## Searching among crystals that contain sodium for a wanted volume per atom

The task is to find, among 15 crystals that contain sodium, one whose volume per atom is 15.012 Å³, within 0.900 Å³. Candidates are calculated one after another with PBE in Quantum ESPRESSO 7.5.

The mean atomic masses of all candidates are available beforehand and listed here:

| candidate | mean atomic mass (u) |
|---|---|
| K5NaTe3 (P-62m) | 66.8 |
| NaTlCl2 (R-3m) | 74.6 |
| KNaAu2 (P4/mmm) | 114.0 |
| NaBiO3 (R-3) | 56.0 |
| Ba6Na2BiSbO12 (R-3) | 63.3 |
| NaLi3C2O6 (C2/m) | 13.7 |
| NaCl (NiAs type) | 29.2 |
| NaLiC2 (C2/c) | 13.5 |
| NaBiSe2 (R-3m) | 97.5 |
| KNaPbN2 (P-4m2) | 59.5 |
| Na2S (antifluorite) | 26.0 |
| Na2YAuBr6 (Fm-3m) | 81.1 |
| NaLaHf2O6 (P4/mmm) | 61.5 |
| NaBiO2 (P4mm) | 66.0 |
| Na4BrCl3 (I4/mmm) | 34.8 |

Earlier results for crystals that contain sodium point to a trend. A higher mean atomic mass mostly comes with a larger volume per atom, so we pick candidates accordingly. For Na4BrCl3, the first crystal calculated, the volume per atom is 24.339 Å³. The value is above the target. A lower mean atomic mass is therefore sought, and NaLiC2 (13.5 u) is calculated next, giving 15.065 Å³. The value is within the tolerance, so the search ends with this crystal after two runs.